Tuning the lattice parameter a of RbAgI2 (P-3m1) by pressure

At which pressure does the lattice parameter a of RbAgI2 (P-3m1) reach 4.487 Å, within 0.010 Å? Calculations with PBEsol in Quantum ESPRESSO answer this. Calculations can be done at 0, 1, 2, 3 and 4 GPa and at no other setting.

The first run, at 0 GPa, gives 4.523 Å.
It is known that pressure usually shortens the lattice parameters. With the current value too high, the search continues at 2 GPa, which yields 4.398 Å.
A straight line through the last two runs reaches the target at about 0.6 GPa. The nearest setting available is 1 GPa, which gives 4.455 Å.
The neighbouring settings 0 GPa and 1 GPa give results on either side of 4.487 Å, but neither lies within the tolerance. The closer of the two is 1 GPa, with 4.455 Å. A straight line between the two results reaches 4.487 Å at about 0.5 GPa.

All runs described in this section are collected in the following table in the order they were carried out.

| pressure (GPa) | a (Å) |
|---|---|
| 0 | 4.523 |
| 2 | 4.398 |
| 1 | 4.455 |